Calculations with PBE+D4 in VASP 6.6.1 were used to establish the biaxial strain in the (001) plane at which GaInN2 (P-4m2) attained a maximum zone-centre phonon frequency without LO shift of 610.97 cm⁻¹, with a tolerance of 0.90 cm⁻¹. The grid of settings comprised -0.5, 0, +0.5 and +1 % only.

The initial setting was +1 %, giving 600.01 cm⁻¹. Since the result from the extreme setting used first was too low, all remaining candidates lay on one side of it. The run with +0.5 % followed and yielded 605.78 cm⁻¹. A linear estimate from the last two runs placed the target near +0.05 %, so the next run was made at 0 %, the closest available setting. It gave 611.56 cm⁻¹. The run at 0 % gave 611.56 cm⁻¹, which met the target of 610.97 cm⁻¹.

All runs described above are listed in the table below in the order in which they were performed.

```
strain (%)  max. phonon at Γ, no LO shift (cm⁻¹)
1                                         600.01
0.5                                       605.78
0                                         611.56
```